The question here is the biaxial strain in the (001) plane at which the volume per atom of Ge3SnSe4 (Pm) comes to 24.6 Å³, within 0.1 Å³. It is answered by calculations with rev-vdW-DF2 in VASP. Calculations can be done at -3, -1.5, 0, +1.5 and +3 % and at no other setting.

The search begins at -3 %, with a result of 23.4 Å³.
It is known that stretching a crystal usually gives it more volume. With the current value too low, the search continues at -1.5 %, which yields 23.9 Å³.
A straight line through the two latest results crosses the target near +0.6 %. The closest available setting is 0 %, and it yields 24.5 Å³.
This is within the tolerance, and the search ends.